## Search over the biaxial strain in the (100) plane for a target maximum atomic spin moment of MnFeNi2 (Pmmm)

We searched for the biaxial strain in the (100) plane that brought the maximum atomic spin moment of MnFeNi2 (Pmmm) to 3.257 μB, within 0.007 μB, using PBE calculations performed with GPAW 26.7.0. The grid of settings comprised -2, -1, 0, +1 and +2 % only.

The search began at 0 %, where the value was 3.224 μB. A second run was needed to determine the direction, because the value was too low. At +1 % it gave 3.258 μB. This lay close enough to the target of 3.257 μB, and the search stopped after two runs.